The target was a band gap of 4.4 eV, within 0.2 eV. The candidates were 14 crystals that contain sodium. I calculated one at a time, with r2SCAN in VASP. Before these runs, the structures were relaxed with a different method, PBE.

The mean atomic mass is already known for every candidate. Here it is:

```
candidate    structure  mean atomic mass (u)
NaLaRu2O6       P4/mmm                 46.00
Na2CO3        P6_3/mmc                 17.66
KNaSe             Pnma                 47.02
Na2NbSbO6           R3                 35.66
Na2BiSbO4           C2                 55.09
Na8Al3InPb4      P-6m2                 75.53
NaYC2O6             C2                 23.19
Na2ZrWCl6        P-3m1                 53.37
Na2TiMoO6       P4/mmm                 28.58
Na4B2O5           C2/c                 17.60
Na3In2Cl5         C2/m                 47.59
Na2NiO2           Immm                 27.33
NaNbSb2O6         P4mm                 45.54
NaBiSe2         P4/mmm                 97.48
```

The choice follows a trend seen for crystals that contain sodium: where the mean atomic mass is higher, the band gap is mostly smaller. NaLaRu2O6 came first, with a result of 0.0 eV. The value was too low, so the next candidate needed a lower mean atomic mass. Na2CO3 has 17.66 u. Its result was 3.8 eV. Too low. Next was Na4B2O5, with a lower mean atomic mass of 17.60 u. The result was 4.3 eV. This one fits, so I stopped here.